The mean nearest-neighbour distance of Si2GeSnO8 (Cmmm) should come to 1.7916 Å, within 0.0020 Å. The pressure that achieves this is sought with PBEsol in VASP 6.6.1. The available settings are 0, 5, 10, 15 and 20 GPa, and nothing in between can be run.

The first run, at 0 GPa, gives 1.8250 Å. The value so far is too high. Since pressure usually brings the atoms closer together, the next setting is 5 GPa. It gives 1.8132 Å.

A straight line through the last two runs reaches the target near 14.2 GPa. The nearest available setting is 15 GPa, which gives 1.7925 Å. That is within the tolerance of the target, so the search ends.